In this exercise we ask at which pressure the lattice parameter c of BaAlGeH (P3m1) reaches 4.6798 Å, within 0.0200 Å. We answer the question with PBEsol calculations in Quantum ESPRESSO. The calculations in this exercise can only be run at the following settings: 0, 2, 4 and 8 GPa.

The first calculation, at 2 GPa, yields 4.9846 Å.

Our current result is too high, and we know that pressure usually shortens the lattice parameters. This tells us which side of the range to search, and the next run, with 4 GPa, gives 4.8764 Å.

A linear estimate from the last two runs puts the target at roughly 7.6 GPa. The nearest setting available is 8 GPa, which gives 4.6826 Å.

Since the value now falls within the tolerance, no further runs are needed, and the search finishes after three runs.

For reference, all of these runs are collected in the following table in the order they were made.

```
pressure (GPa)   c (Å)
2               4.9846
4               4.8764
8               4.6826
```